### InP (wurtzite): finding the strain along [0001] under uniaxial stress that gives a target minimum direct gap

Using PBEsol in VASP 6.6.1, we searched for the strain along [0001] under uniaxial stress at which InP (wurtzite) has a minimum direct gap of 0.54 eV, within 0.01 eV. Only 0, +1.2, +2.4 and +3.6 % are available as settings for the runs.

We started at 0 %. This gives 0.63 eV. An extreme setting was tried first. It gave a value that was too high, which left settings on one side only. The second run, with +2.4 %, gave 0.44 eV. A straight line through the last two runs reaches the target at about +1.1 %. The nearest available setting is +1.2 %, which gives 0.54 eV. This is within the tolerance, and the search ends.